Consider Mg2SeS (P-4m2). Calculations with r2SCAN+rVV10 in VASP are used to find the biaxial strain in the (001) plane at which its mean nearest-neighbour distance equals 2.491 Å, to within 0.001 Å. We are restricted to the settings -2, -1, 0, +1 and +2 %, and no other runs can be performed.

Our first run is made at 0 %, and it gives 2.482 Å.

So far the value is too low. Since stretching a crystal usually moves its atoms apart, the next setting should lie on the side that corrects this, and we therefore try +1 %, which gives 2.486 Å.

If the last two results are joined by a straight line, the target falls at about +2.2 %. We calculate at +2 %, the available setting nearest to it, and get 2.491 Å.

The result lies within the tolerance, and the search for 2.491 Å is complete after three runs.